At what biaxial strain in the (001) plane does the density of Y6ScAlN8 (C2/m) come to 5.535 g/cm³, to within 0.008 g/cm³? I looked for it with PET-MAD-S 1.6+D3(BJ), run in UPET. Any run would have to use one of -1, -0.5, 0, +0.5 and +1 %.

I started at 0 %. That gives 5.571 g/cm³. Right now the value is too high. Since stretching a crystal usually lowers its density, I moved to +0.5 %. The value there is 5.530 g/cm³.

This is close enough to 5.535 g/cm³. The search ends after two runs. An interpolation between the runs places exactly 5.535 g/cm³ near +0.439 %.